### Finding a crystal with a chosen density among crystals of space group Fm-3m

One at a time, candidates from 12 crystals of space group Fm-3m are calculated with vdW-DF2 in SIESTA 5.4.2, until one shows a density of 2.9 g/cm³ within 0.1 g/cm³.

The table below gives the mean atomic mass of every candidate, which is known in advance.

```
candidate  mean atomic mass (u)
Li3Cd                     33.31
Cs2SiF6                   45.32
LiInTl2F6                 64.45
Li3Au                     54.45
Li3Zn                     21.55
RbKZn2F6                  36.93
RbKMg2F6                  28.72
RbKCa2F6                  31.87
Rb2PtCl6                  64.30
RbKCd2F6                  46.34
Li3Ag                     32.17
BaSrHf2O6                 67.79
```

Earlier results for crystals of space group Fm-3m show that those with a higher mean atomic mass mostly have a higher density. This guides the choice of the next candidate. For the first candidate, RbKCd2F6, the result is 4.2 g/cm³. The result is above the target. The next candidate, Li3Cd, has a lower mean atomic mass of 33.31 u and gives 3.1 g/cm³. By a linear estimate from the last two results, the target lies near a mean atomic mass of 30.94 u. The closest remaining candidate is RbKCa2F6 (31.87 u), which gives 2.9 g/cm³. This is the crystal the search was looking for, found after three runs.